Which of 9 crystals that contain germanium has an effective electron mass of 0.24 mₑ, within 0.01 mₑ? The effective electron mass is calculated with PBEsol in the unnamed plane-wave code, one candidate at a time. Earlier calculations provide the band gap for each candidate, as listed in the table.

<table>
<tr><th>candidate</th><th>structure</th><th>band gap (eV)</th></tr>
<tr><td>HfSi3Ge2N8</td><td>Cc</td><td>2.96</td></tr>
<tr><td>Li2GeF6</td><td>P321</td><td>6.34</td></tr>
<tr><td>SiGe2Sn3N8</td><td>Cm</td><td>0.67</td></tr>
<tr><td>Si2GeSn3N8</td><td>Cm</td><td>1.13</td></tr>
<tr><td>Si3Ge3N8</td><td>Cc</td><td>3.23</td></tr>
<tr><td>GeC</td><td>P6_3mc</td><td>2.05</td></tr>
<tr><td>Si6GeSn5N16</td><td>P1</td><td>1.71</td></tr>
<tr><td>Si3GeSn2N8</td><td>Cc</td><td>1.97</td></tr>
<tr><td>Si3Ge2SnN8</td><td>Cc</td><td>2.71</td></tr>
</table>

The choice follows a trend seen in earlier results for crystals that contain germanium. Those with a larger band gap mostly have a larger effective electron mass.

The search begins with Si3Ge3N8, which gives an effective electron mass of 0.38 mₑ. Since the result is too high, Si3GeSn2N8 comes next. Its band gap of 1.97 eV is smaller. The calculation gives 0.36 mₑ. This lies above the target. We therefore try SiGe2Sn3N8, whose band gap is smaller, at 0.67 eV. Its result is 0.16 mₑ. From the last two results, a linear estimate gives a band gap of about 1.19 eV. Among the remaining crystals, Si2GeSn3N8 is nearest, at 1.13 eV. The calculation gives 0.25 mₑ. This is the crystal that was sought.